Target: a lattice parameter c of 12.57 Å for CsInO2 (P6_3/mmc), tolerance 0.03 Å. Variable: pressure. Calculations: PBEsol in VASP 6.6.1. Calculations can be carried out for 0, 4, 8 and 16 GPa only, and at no other setting.

A first calculation at 0 GPa returns 13.23 Å. Status: too high. Because pressure usually shortens the lattice parameters, the search moves to 8 GPa, which yields 12.85 Å. By a linear estimate, the target lies at about 13.9 GPa. Running at the nearest available setting, 16 GPa, gives 12.58 Å. The result meets the target of 12.57 Å within tolerance. The search ends after three runs.